**Search over strain along [1-100] under uniaxial stress for a target minimum direct gap in ZnCdSe2 (P3m1)**

For ZnCdSe2 (P3m1), we vary the strain along [1-100] under uniaxial stress until the minimum direct gap matches 0.55 eV within 0.01 eV. All runs use PBEsol in GPAW. The available settings are limited to -3, -2, -1 and 0 %.

At 0 %, the first calculation yields 0.64 eV.

The result at the extreme setting exceeds the target, which leaves settings on a single side. Of these, -2 % is the next to run, and it returns 0.58 eV.

A linear estimate from the last two runs places the target near -3.0 %. We run the closest available setting, -3 %, and obtain 0.54 eV.

The search therefore ends after three runs, since the result falls within the tolerance.